Task: among 10 crystals that contain zinc, find one whose mean nearest-neighbour distance is 2.5482 Å, within 0.0400 Å. Candidates are computed one after another. We use PBEsol in GPAW 26.7.0.

Below, each candidate appears with its known mean atomic mass.

| candidate | mean atomic mass (u) |
|---|---|
| KZnAs (P-6m2) | 59.80 |
| Zn2SnTe2Se (P-3m1) | 97.27 |
| ZnCdGe4O10 (Amm2) | 39.27 |
| Mg3ZnSi4O12 (C2) | 22.13 |
| Zn3CdO4 (Pm-3m) | 46.57 |
| ZnCdHg2Te4 (I-42m) | 136.17 |
| LiZnPTe3Se (P1) | 80.72 |
| ZnPbS2 (I4/mcm) | 84.17 |
| ZnSnAsP (I2_12_12_1) | 72.50 |
| Mg4Zn2CoNiF16 (P-1) | 27.07 |

The choice rests on earlier results for crystals that contain zinc. There, a higher mean atomic mass mostly comes with a larger mean nearest-neighbour distance.

The first calculation is for ZnSnAsP. It yields 2.4280 Å. Too low. The next candidate needs a higher mean atomic mass. We take LiZnPTe3Se, at 80.72 u. The result is 2.4166 Å. LiZnPTe3Se did not behave as expected. Its value moved away from the target. The mean atomic mass alone does not decide the result. We continue. Since the result is too low, we chose Zn2SnTe2Se, whose mean atomic mass is higher at 97.27 u, and obtained 2.8142 Å. A straight line through the last two results puts the target at a mean atomic mass of about 86.20 u. Among those left, ZnPbS2 comes nearest, at 84.17 u. It gives 2.5474 Å. The result meets 2.5482 Å. So this crystal is the answer.